Exercise: which of 17 crystals of space group Imma that contain oxygen has a density of 6.51 g/cm³, within 0.10 g/cm³? The density is calculated one candidate at a time with SevenNet-l3i5 in SevenNet. The candidates and their known mean atomic masses:

| candidate | mean atomic mass (u) |
|---|---|
| ScZnAlO4 | 28.76 |
| CdTiO3 | 41.65 |
| ScAlMgO4 | 22.89 |
| SrRuO3 | 47.34 |
| GaBiO3 | 65.34 |
| BaSnO3 | 60.81 |
| SrSnO3 | 50.87 |
| Cd2SnO4 | 58.22 |
| ZnCdSnO4 | 51.50 |
| MgGa2O4 | 32.54 |
| Y2ZrHfO7 | 50.87 |
| ZnAlGaO4 | 32.30 |
| AlInO3 | 37.96 |
| LaGaO3 | 51.33 |
| KTeSeO6 | 37.96 |
| MgZnGeO4 | 32.33 |
| MgV2O4 | 27.17 |

Earlier results for crystals of space group Imma that contain oxygen show that those with a higher mean atomic mass mostly have a higher density. This guides the choice of the next candidate. For ZnAlGaO4, the first candidate, the calculation gives 5.22 g/cm³. The result falls short of the target. We therefore choose CdTiO3, whose mean atomic mass is higher (41.65 u), and obtain 6.05 g/cm³. Drawing a straight line through the last two points gives a target mean atomic mass of about 46.83 u. The candidate closest to this is SrRuO3, with 47.34 u. It yields 6.24 g/cm³. Linear estimate from the last two points: a mean atomic mass of about 55.43 u. The closest remaining candidate is Cd2SnO4, at 58.22 u, which gives 6.59 g/cm³. The condition is satisfied, and the search is complete after four runs.